Searching crystals that contain titanium for a target formation energy

Which of 9 crystals that contain titanium has a formation energy of -0.69 eV/atom, within 0.10 eV/atom? The formation energy is determined for one candidate at a time with the unnamed code using PBE.

As a starting point, the mean nearest-neighbour distance of every candidate is available from earlier calculations, and these values are given in the following table.

\begin{tabular}{lr}
\hline
candidate & mean nearest-neighbour distance (Å) \\
\hline
HfTi2VO8 (Pmmm) & 1.971 \\
Ti6TaVC4 (Cm) & 2.079 \\
Ba2TiSnO6 (P4/mmm) & 2.185 \\
Ti6NbN7 (R-3m) & 2.129 \\
ZrTiCr2Fe2 (Amm2) & 2.525 \\
Ba2SrTi3O9 (P4mm) & 2.079 \\
LiLaZrTiO6 (P2/m) & 2.097 \\
Y4Ti3NiO12 (P-1) & 2.048 \\
Ti2NbAlC2 (P3m1) & 2.252 \\
\hline
\end{tabular}

Among crystals that contain titanium, earlier results indicate that a larger mean nearest-neighbour distance mostly goes together with a higher formation energy, which served as a guide in selecting the next candidate.

The first candidate is Ti6NbN7, whose formation energy comes out as -1.61 eV/atom.

Because the last value is too low, Ti2NbAlC2 is chosen next for its larger mean nearest-neighbour distance of 2.252 Å, yielding -0.78 eV/atom.

As this result meets the target within the tolerance, this crystal is the one being looked for, and the search was complete after two runs.